A screen of crystals that contain tantalum by formation energy

Among 11 crystals that contain tantalum, the question is which has a formation energy of −0.6958 eV/atom, within 0.1000 eV/atom. To answer it, candidates are calculated in turn with r2SCAN in VASP. For each candidate, the mean nearest-neighbour distance is already known from previous calculations:

| candidate | mean nearest-neighbour distance (Å) |
|---|---|
| TaW4Mo3 (Cmmm) | 2.7338 |
| Ta3Nb3C2S4 (P-3m1) | 2.3896 |
| TaNbAg2O6 (R-3) | 2.0799 |
| Ta2Nb3N5 (Cm) | 2.2237 |
| TaNbW12 (Cmmm) | 2.7413 |
| TaMo5N6 (P3m1) | 1.9677 |
| TaNbVCN2 (Amm2) | 2.0695 |
| Ta3Mo4 (C2/m) | 2.7437 |
| TaVMoO8 (Cm) | 1.7879 |
| ScTaO4 (P2_1/c) | 1.9938 |
| Ta4WMoC2N4 (Cm) | 2.0756 |

Earlier data on crystals that contain tantalum show a tendency that helps here. Those with a larger mean nearest-neighbour distance mostly also have a higher formation energy, and the next candidate is chosen accordingly.

1. The first candidate is TaNbVCN2, with a formation energy of −0.9439 eV/atom.
2. That is too low, so the next candidate has a larger mean nearest-neighbour distance: TaNbAg2O6, with 2.0799 Å. It gives −2.1865 eV/atom.
3. The rule of thumb fails for TaNbAg2O6, whose result lies further from the target. Something besides the mean nearest-neighbour distance plays a part, and the search continues. Since the result lies below the target, we turn to a crystal with a larger mean nearest-neighbour distance. This is Ta3Nb3C2S4, at 2.3896 Å, and it gives −0.6367 eV/atom.

With this result the search is complete, and this is the crystal that was looked for.